## Finding a crystal with a target degree of spin polarisation near the Fermi level among crystals of space group Pmmm

This section describes a search among 11 crystals of space group Pmmm for a degree of spin polarisation near the Fermi level of 63.68 %, within a tolerance of 3.00 %. Each candidate was calculated in turn with PBE as implemented in CP2K 2026.2. We list below the mean atomic mass of all candidates, which is known beforehand.

```
candidate  mean atomic mass (u)
MnFeNi2                    57.0
MnPd2Ru                    92.2
FeCoNiPt                   92.1
CaNiSO                     36.7
SrFeSO                     47.9
FeNiPtRe                  124.0
Ni2AuIr                   126.6
NbCr3C4                    37.1
SrMnSO                     47.7
MnCuPd2                    82.8
SrCoSO                     48.7
```

The choice is guided by earlier results for crystals of space group Pmmm: those with a higher mean atomic mass mostly have a lower degree of spin polarisation near the Fermi level.

For the first candidate, MnPd2Ru, the calculation yields a degree of spin polarisation near the Fermi level of 4.38 %. Since the result is too low, we moved to a lower mean atomic mass and calculated CaNiSO (36.7 u), obtaining 62.54 %. This crystal therefore meets the requirement, and no further candidates need to be calculated.